Using PBE in the unnamed code, I calculate the density of one candidate at a time, looking among 16 crystals of space group P-3m1 for a value of 11.571 g/cm³ within 0.400 g/cm³. Known values of the mean atomic mass for the candidates:

| candidate | mean atomic mass (u) |
|---|---|
| Ga2Cl3 | 49.16 |
| Sc5AlN6 | 27.98 |
| CaSe | 59.52 |
| Pt3S2 | 129.87 |
| Ti2BiO3 | 58.79 |
| ZnCd3Te2 | 109.63 |
| NaTi2Pt3 | 117.33 |
| ZrSi2O6 | 27.04 |
| Ba5HfO2 | 112.14 |
| Ge2BiP3 | 74.53 |
| Zn6O | 58.33 |
| VAl4N2 | 26.70 |
| In3O2 | 75.29 |
| Li3P2 | 16.55 |
| Pd4Pt | 124.15 |
| In | 114.82 |

Within crystals of space group P-3m1, earlier results link a higher mean atomic mass to a higher density in most cases. I let this steer the search. The search begins with Sc5AlN6, with a density of 4.232 g/cm³. Since the value falls short, I move to a higher mean atomic mass and choose NaTi2Pt3 (117.33 u). The result is 11.341 g/cm³. This crystal meets the target, which ends the search after two runs.